We search 9 crystals that contain silicon for one with a formation energy of -2.737 eV/atom to within 0.090 eV/atom, computing each candidate in turn with PBE+U in VASP. The candidates and their volume per atom, as obtained in earlier calculations, are:

\begin{tabular}{lrr}
\hline
candidate & structure & volume per atom (Å³) \\
\hline
Na2MnSi2O6 & Fdd2 & 13.8 \\
LiEu2Si3 & C2/m & 22.6 \\
Gd2Si2O7 & C2/m & 13.8 \\
FeSiO3 & C2/c & 11.7 \\
CaNdGd2Si8 & P-4m2 & 20.3 \\
Rb2FeSi2O6 & C222\_1 & 16.4 \\
NaVSiO5 & C2/c & 11.4 \\
Eu2Cu5Si8 & P-3m1 & 17.1 \\
GdRh6Si4 & P-6m2 & 14.7 \\
\hline
\end{tabular}

The choice of the next candidate follows a trend seen in earlier results for crystals that contain silicon: a larger volume per atom mostly accompanies a higher formation energy.

We start with LiEu2Si3, which gives -0.466 eV/atom. To lower the result, the search moves to a smaller volume per atom with Rb2FeSi2O6 (16.4 Å³), which gives -2.674 eV/atom. This is the crystal sought, and the search ends after two runs.